Finding the biaxial strain in the (100) plane that gives CdPb3Se4 (C2/m) a desired mean nearest-neighbour distance

Suppose we need the mean nearest-neighbour distance of CdPb3Se4 (C2/m) to be 2.9275 Å, within 0.0010 Å. Calculations with PBEsol in VASP tell us which biaxial strain in the (100) plane achieves this. Calculations are available only at the following settings: -1.5, 0, +1.5 and +3 %.

A first calculation at 0 % yields 2.9169 Å. The value so far is too low. Since stretching a crystal usually moves its atoms apart, the next setting to try is +3 %, which gives 2.9270 Å. That is close enough to the target of 2.9275 Å, and the search stops.